For Mg2ZnO3 (P-3m1), which biaxial strain in the (0001) plane brings the density to 4.85 g/cm³, within 0.01 g/cm³? Each trial is an r2SCAN calculation in VASP. The available settings are -1.2, 0, +1.2 and +2.4 %. There are no runs at any other setting.

First run, at 0 %: 4.76 g/cm³. Current value: too low. The physics says that stretching a crystal usually lowers its density, so the next setting is −1.2 %, and it yields 4.85 g/cm³. This lies within the tolerance of the target, and the search is done.